# Crystals that contain sodium: selection by density of states near the Fermi level

Target: a density of states near the Fermi level of 0.270 states/eV per atom, within 0.020 states/eV per atom, among 9 crystals that contain sodium. Each candidate is calculated separately with r2SCAN in the unnamed code. The crystal structures were relaxed beforehand with PBEsol.

The following table gives the mean atomic mass, known beforehand, for every candidate.

| candidate | mean atomic mass (u) |
|---|---|
| Na2Br3 (R-3c) | 57 |
| Na2VCS (P-6m2) | 28 |
| NaTiSe2 (R-3m) | 57 |
| Na2MnN2 (P-3m1) | 26 |
| NaAg2 (cubic Laves) | 80 |
| NaZnSb (P4/nmm) | 70 |
| NaMnP (P4/nmm) | 36 |
| NaTiS2 (R-3m) | 34 |
| Na2F3 (R-3c) | 21 |

For crystals that contain sodium, earlier results indicate that the density of states near the Fermi level is mostly lower when the mean atomic mass is higher. This is used to select candidates. The search begins with Na2F3, for which the calculated density of states near the Fermi level is 1.825 states/eV per atom. Too high. Moving to a higher mean atomic mass, NaAg2 (80 u) is calculated next and gives 0.269 states/eV per atom. With a deviation from 0.270 states/eV per atom inside the tolerance, this crystal is the one sought.